Here's the question. We have 12 crystals that contain lead. Which one has a mean nearest-neighbour distance of 2.1719 Å, within 0.0500 Å? We calculate the mean nearest-neighbour distance with MACE-MPA-0 in MACE 0.3.16, one candidate at a time.

First, the mean atomic mass. We already have it for all of them:

<table>
<tr><th>candidate</th><th>structure</th><th>mean atomic mass (u)</th></tr>
<tr><td>Ba2SrPbO</td><td>P4/mmm</td><td>117.1</td></tr>
<tr><td>Si4Ge4PbC</td><td>R3m</td><td>62.2</td></tr>
<tr><td>Sr2TiPbO6</td><td>Fm-3m</td><td>52.6</td></tr>
<tr><td>SrPb3O4</td><td>I4mm</td><td>96.7</td></tr>
<tr><td>SnPb</td><td>R-3m</td><td>163.0</td></tr>
<tr><td>ScTaPb2O6</td><td>Fm-3m</td><td>73.6</td></tr>
<tr><td>Pb2SO</td><td>Pmma</td><td>115.6</td></tr>
<tr><td>TiSnPb2O6</td><td>Imm2</td><td>67.7</td></tr>
<tr><td>SrMnPb2</td><td>I4/mmm</td><td>139.2</td></tr>
<tr><td>Pb2ClOF</td><td>Cmme</td><td>97.0</td></tr>
<tr><td>PbTe</td><td>NiAs type</td><td>167.4</td></tr>
<tr><td>Si2PbC3</td><td>P3m1</td><td>49.9</td></tr>
</table>

Earlier results on crystals that contain lead tell us something. Mean atomic masses and mean nearest-neighbour distances mostly rise together there. A higher mean atomic mass points to a larger mean nearest-neighbour distance. That guides the search. Start with PbTe. It comes out at 3.2971 Å. Above target. Next is TiSnPb2O6, whose mean atomic mass is lower, at 67.7 u. We get 2.0602 Å. A linear estimate from the last two results says: mean atomic mass near 76.7 u. The nearest candidate left is ScTaPb2O6, with 73.6 u. Result: 2.1936 Å. That is close enough to 2.1719 Å. We are done after three runs.